### Searching films with (110) faces for a target electron affinity

Among 15 films with (110) faces, one with an electron affinity of 4.77 eV is sought. The tolerance is 0.10 eV. Candidates are calculated one after the other with PBEsol in GPAW.

Earlier calculations supply the band gap. The table gives it for every candidate.

| candidate | crystal structure | film | band gap (eV) |
|---|---|---|---|
| RuS2(110) | Pa-3 | 3.9 Å | 0.1 |
| ZnO(110) | zinc blende | 8.1 Å | 1.2 |
| CsLi2Cl3(110) | Cmcm | 21.9 Å | 5.3 |
| Mg2Si3GeN6(110) | – | 10 Å, Ge at the surface | 2.1 |
| YN(110) | rock salt | 6.9 Å | 1.0 |
| RbAuO(110) | I4/mmm | 14.0 Å | 1.5 |
| InSb(110) | zinc blende | 13.9 Å | 0.5 |
| AlAs(110) | zinc blende | 6.0 Å | 0.2 |
| Ba2PtH6(110) | Cmce | 10.9 Å | 2.0 |
| Pb2TeS(110) | P4/mmm | 6.3 Å | 0.8 |
| Cd2SeS(110) | P4/mmm | 5.5 Å | 0.6 |
| Cs2RbI3(110) | I4/mmm | 15.1 Å | 3.9 |
| ZnCl2(110) | I-42d | 9.7 Å | 3.7 |
| KF(110) | rock salt | 20.6 Å | 4.8 |
| PbTe(110) | rock salt | 9.2 Å | 0.8 |

Among films with (110) faces, a larger band gap mostly goes with a smaller electron affinity. Earlier results show this. The choice of candidate follows from it.

1. The opening candidate is Cs2RbI3(110), with a result of 1.61 eV.
2. The result is too low. Next comes RuS2(110), with a smaller band gap of 0.1 eV. Its value is 4.71 eV.

This crystal is the one sought. The search ends.